At which share of Te replaced by S does the lattice parameter a of Ti3WTe3Se5 (P3m1) reach 3.469 Å, within 0.007 Å? Calculations with rVV10 in the unnamed plane-wave code can answer this. Runs were possible at a fixed set of settings only. These were 0, 33.3, 66.7 and 100 %.

The search begins at 100 %, with a result of 3.419 Å. The first run sat at one end of the range of settings, and its value was too low. That leaves only settings on one side. The next run uses 66.7 %. It gives 3.465 Å. That is within the tolerance, and the search ends.